This search asks which of 8 crystals that contain platinum has a mean nearest-neighbour distance of 2.7955 Å to within 0.0100 Å. Candidates are calculated one by one with MACE-MPA-0, using MACE 0.3.16.

Each candidate's mean atomic mass is available in advance, as listed below.

```
candidate,structure,mean atomic mass (u)
PdPtSiGe,Pc,100.6
Zn3Pt3Sn2,Pmm2,127.3
NiPtRu6,P-6m2,107.5
FeCuPt2,P4/mmm,127.4
NiPdPt2Si4,Pm,83.5
Ti2MnAl2FePt2,P-4m2,81.3
Cd2Pt,antifluorite,140.0
In3Pt3Sn2,Pmm2,145.9
```

In earlier results for crystals that contain platinum, a higher mean atomic mass usually came with a larger mean nearest-neighbour distance. The search makes use of this.

We start with FeCuPt2, which gives 2.6675 Å. The result is below the target. Next is In3Pt3Sn2, with a higher mean atomic mass of 145.9 u, which gives 2.7933 Å. The search ends here, since this crystal is the one sought.